Task: among 15 crystals of space group Cm that contain selenium, find one with a minimum direct gap of 1.184 eV, within 0.060 eV. Each candidate is calculated in turn with HSE06@PBE in GPAW. The geometries used here were relaxed with another method, r2SCAN+D3(BJ).

Known values of the mean atomic mass for all candidates:

| candidate | mean atomic mass (u) |
|---|---|
| Mo4Se3S5 | 65.08 |
| Bi3SbTeSe3S2 | 117.73 |
| ZrHfSe3S | 89.78 |
| GeSn2Se5S | 81.89 |
| PtSn3Se2S6 | 75.13 |
| Ga2In4TeSe5 | 93.43 |
| Ga3In3Te4Se2 | 101.83 |
| BiSb5Te7Se2 | 124.59 |
| Sb4Te2Se3S | 101.12 |
| W2MoSe2S4 | 83.31 |
| BiSbSe3 | 113.53 |
| HfSn2SeS5 | 72.80 |
| In4Se3S | 91.03 |
| W5Se4S6 | 95.16 |
| Mo3TeSe5 | 90.03 |

Earlier results for crystals of space group Cm that contain selenium show that a higher mean atomic mass mostly goes with a smaller minimum direct gap. We use this to choose. We begin with Bi3SbTeSe3S2 and get 0.609 eV. That is too low. So a crystal with a lower mean atomic mass is next: Ga3In3Te4Se2, with 101.83 u. It gives 1.152 eV. This is the crystal we were looking for.